# Searching among crystals that contain tin for a wanted mean nearest-neighbour distance

Here we search 10 crystals that contain tin for one with a mean nearest-neighbour distance of 1.7206 Å, with a tolerance of 0.0300 Å. Each step is a PBEsol calculation in VASP for a single candidate.

Each candidate's mean atomic mass is known in advance and appears in the table.

```
candidate,mean atomic mass (u)
SiGeSn2O8 (P-4m2),38.84
VCoSn (half-Heusler),76.19
ZnHgSnSeS3 (P1),79.98
LaZn2SnAs (P4/nmm),92.66
Sn3P2N2 (P2_1/m),63.73
GeSn4C (Imm2),93.25
MgSnBi2O6 (P4/mmm),65.70
CdAg2SnSe4 (I-42m),95.34
Cs2GeSnBr3Cl3 (Pmmm),80.32
Sr4AlIn3Sn4 (P3m1),99.73
```

Among crystals that contain tin, earlier results show that the mean nearest-neighbour distance is mostly larger when the mean atomic mass is higher. This guides our choice of candidate.

1. Our first calculation is for Sr4AlIn3Sn4, with a result of 3.0180 Å.
2. We are above the target, so we go to SiGeSn2O8, whose mean atomic mass of 38.84 u is lower. This gives 1.7088 Å.

We are now close enough to the target of 1.7206 Å, and this crystal is the one we wanted.